This section searches for the biaxial strain in the (0001) plane that gives ZnAl (R-3m) a density of 4.79 g/cm³, within 0.01 g/cm³, using PBE in VASP. The workflow can run calculations only at 0, +1, +2 and +3 %.

The first run, at 0 %, gives 4.83 g/cm³.

The current value is too high. Since stretching a crystal usually lowers its density, the next setting has to lie on the side that corrects this, which is +1 %. It gives 4.79 g/cm³.

This meets the target within the tolerance, and the search is complete after two runs.